Finding the pressure that gives SnPbO2 (Cmc2_1) a set lattice parameter a

The task: find the pressure that gives SnPbO2 (Cmc2_1) a lattice parameter a of 4.789 Å, within 0.003 Å. We calculate with rVV10 in the unnamed code. Our data set gives results at 0, 1.5, 3 and 4.5 GPa only.

The search starts at 3 GPa, with a result of 4.807 Å.

Here pressure usually shortens the lattice parameters. Our result is too high, so 4.5 GPa is the sensible next step. It yields 4.789 Å. We are within the tolerance now, and the search stops after two runs.